We look for the strain along [001] under uniaxial stress at which the mean nearest-neighbour distance of CoPd2PtSi4 (Pm) reaches 2.379 Å within 0.001 Å, and answer this with PBE calculations in CP2K 2026.2. The available settings are -0.75, 0, +0.75 and +1.5 %, and no others.

The first run, at 0 %, gives 2.376 Å. The value so far is too low. Since stretching a crystal usually moves its atoms apart, the next run moves to +1.5 %, which gives 2.383 Å. A straight line through the last two runs reaches the target at about +0.64 %. The nearest available setting is +0.75 %, and it gives 2.379 Å. The result meets the target within the tolerance, and the search stops after three runs.